# Searching over the pressure for a wanted density of AgPbBrO (P4/nmm)

Our goal is a density of 7.3 g/cm³ for AgPbBrO (P4/nmm), within 0.1 g/cm³, and the setting we can change is the pressure. We find it by running rVV10 calculations in the unnamed plane-wave code. Before we look for an answer, keep in mind that calculations can only be run at a fixed set of settings, namely 0, 1, 2, 3 and 4 GPa.

Our first calculation is at 1 GPa, and the result is 6.6 g/cm³. The value so far is too low. We know that pressure raises the density, so the next setting should lie on the side this points to. We try 3 GPa, which gives 7.1 g/cm³. If we draw a straight line through the last two results, it meets the target at roughly 3.8 GPa. We take the closest available setting, 4 GPa, and get 7.3 g/cm³. This is within the tolerance, so we stop. In total the search needed three runs.